# Search for a target electron affinity among single layers

The question was which of 8 single layers had an electron affinity of 4.0 eV, within 0.1 eV. I calculated the electron affinity for one candidate at a time with revPBE in Quantum ESPRESSO. The mean nearest-neighbour distance of each candidate was already known from earlier calculations:

```
candidate  mean nearest-neighbour distance (Å)
InBr                                     3.053
InI                                      3.285
ZrTe2O8                                  1.860
HfBrN                                    2.402
InCl                                     2.875
HfNCl                                    2.346
ZrMo2O8                                  1.794
HfIN                                     2.460
```

In earlier results for single layers, the electron affinity was mostly smaller when the mean nearest-neighbour distance was larger, which I used to pick the next candidate. First I calculated InBr. Its electron affinity was 2.5 eV. The result was below the target, so the next candidate needed a smaller mean nearest-neighbour distance. I chose HfIN (2.460 Å), which gave 4.0 eV. With this crystal inside the tolerance, the search was complete after two runs.